Problem: at which biaxial strain in the (001) plane does the band gap of SiCO4 (P2_1) reach 6.45 eV, within 0.01 eV? I answer this with WC calculations in SIESTA. The structures used here had already been relaxed with PBEsol. For the calculations, I am limited to -2.4, -1.2, 0, +1.2 and +2.4 %.

A first run at 0 % yields 6.37 eV. This is too low, and one run does not tell me which way to go, so I try +2.4 %. It gives 5.86 eV. Wrong direction. I switch to the other side, at -1.2 %, and find 6.44 eV. That is close enough to the target of 6.45 eV, and I stop.